The search seeks, among 10 crystals that contain titanium, one with a Young's modulus of 88 GPa to within 10 GPa, calculating each candidate in turn with PET-OMAD-S in UPET.

For each candidate, the formation energy from earlier calculations is as follows.

<table>
<tr><th>candidate</th><th>structure</th><th>formation energy (eV/atom)</th></tr>
<tr><td>Ti3NbH8</td><td>Pm-3m</td><td>-0.535</td></tr>
<tr><td>Ti3V2N5</td><td>R-3m</td><td>-1.649</td></tr>
<tr><td>TiCu6W</td><td>Pmm2</td><td>0.121</td></tr>
<tr><td>Hf2TiNb3N6</td><td>P3m1</td><td>-1.559</td></tr>
<tr><td>TiTaNbC3</td><td>I4mm</td><td>-0.797</td></tr>
<tr><td>TiGaCu2</td><td>Heusler</td><td>-0.275</td></tr>
<tr><td>TiNbMo2</td><td>Heusler</td><td>-0.084</td></tr>
<tr><td>ScTi2N3</td><td>Immm</td><td>-2.014</td></tr>
<tr><td>ZrTi3Si2Ge2</td><td>Pm</td><td>-0.804</td></tr>
<tr><td>ZrTiW2C4</td><td>C2/m</td><td>-0.499</td></tr>
</table>

For crystals that contain titanium, earlier results indicate that the Young's modulus mostly falls as the formation energy rises: a higher formation energy usually means a lower Young's modulus. This informs the selection.

1. For ZrTi3Si2Ge2, the first candidate, the Young's modulus comes out as 205 GPa.
2. Too high, so the search turns to a higher formation energy, choosing TiGaCu2 (-0.275 eV/atom), which gives 90 GPa.

This crystal is therefore the one sought, and the search ends.